YZn (CsCl type): setting the c-axis Drude plasma energy by biaxial strain in the (001) plane

Sought here is the biaxial strain in the (001) plane that gives YZn (CsCl type) a c-axis Drude plasma energy of 4.62 eV within 0.05 eV. The values come from PBEsol in the unnamed code. At settings other than -2, -1, +1 and +2 %, no runs can be done.

With +2 % as the starting point, the value is 3.63 eV. A first run at the outermost setting fell short, giving a value that was too low. Settings on the opposite side are all that remain. At +1 %, the result is 3.97 eV. By a linear estimate, the target lies at about −0.9 %. Running at the nearest setting, −1 %, yields 4.38 eV. Drawing a straight line through the last two points puts the target near −2.2 %, so −2 % comes next and gives 4.59 eV. The target of 4.62 eV is met within the tolerance, and the search is complete after four runs.